## AlGa3AsP3 (R3m): minimum direct gap against biaxial strain in the (11-20) plane

For AlGa3AsP3 (R3m), the minimum direct gap depends on the biaxial strain in the (11-20) plane. Using PW91 in SIESTA, we search for the biaxial strain in the (11-20) plane that gives 1.226 eV, within 0.030 eV. Structural relaxation was carried out separately, with PBEsol, prior to these calculations. Consider only -4.5, -3, -1.5 and 0 %, since runs at any other setting are not possible here.

At 0 %, the calculation yields 1.492 eV. The first value is too high, and it was obtained at an end of the range. Only one direction is left. Setting -3 % gives 1.227 eV. This meets the target of 1.226 eV within the tolerance. The search ends after two runs.